For C (P6_3/mmc), the goal is a maximum zone-centre phonon frequency without LO shift of 1680.27 cm⁻¹ within 6.00 cm⁻¹, and LDA calculations in CP2K 2026.2 are used to find the biaxial strain in the (0001) plane that achieves it. Because the runs could be performed only at -1, -0.5, 0, +0.5 and +1 %, the search for the wanted value is restricted to these settings.

A first calculation at +1 % gives 1559.16 cm⁻¹.

With the first run at a limit of the range and its value too low, the search could move in one direction only. It turned next to 0 %, and the result was 1617.18 cm⁻¹.

Following a linear estimate of about -1.09 % from the last two runs, we take the closest available setting, -1 %, which gives 1676.89 cm⁻¹.

The result falls within the tolerance, which ends the search after three runs.